Calculations with PBE+D3(BJ) in VASP 6.6.1 tell us at which biaxial strain in the (0001) plane the maximum zone-centre phonon frequency without LO shift of CrMoS4 (P-6m2) equals 492.2 cm⁻¹ within 1.0 cm⁻¹. Only the settings -1.2, 0, +1.2 and +2.4 % are available for a run, and the search stays within them.

We start at -1.2 % and obtain 506.0 cm⁻¹. The search starts at the end of the available range, but the value there is too high. As a result, every remaining candidate lies on one side, and +1.2 % comes next. It yields 492.4 cm⁻¹. The search ends after two runs, at +1.2 %, where the value of 492.4 cm⁻¹ meets the target of 492.2 cm⁻¹.